Search over strain along [0001] under uniaxial stress for CrSe (wurtzite). Goal: Fermi velocity 2.853 ×10⁵ m/s ± 0.007 ×10⁵ m/s. Each run uses WC in FLEUR. Before these calculations, all structures had been relaxed with PBE. The available settings are limited to -2, -1, 0, +1 and +2 %.

Starting at -1 %, the calculation gives 2.821 ×10⁵ m/s. This is below the target. To find which way to go, a second run follows at +1 %. It gives 2.889 ×10⁵ m/s.

The last two runs, joined by a straight line, put the target near -0.1 %. The run at 0 %, the closest setting available, gives 2.853 ×10⁵ m/s. The result lies within tolerance. Total: three runs.

Runs, in order of execution:

| strain (%) | mean Fermi velocity (×10⁵ m/s) |
|---|---|
| -1 | 2.821 |
| 1 | 2.889 |
| 0 | 2.853 |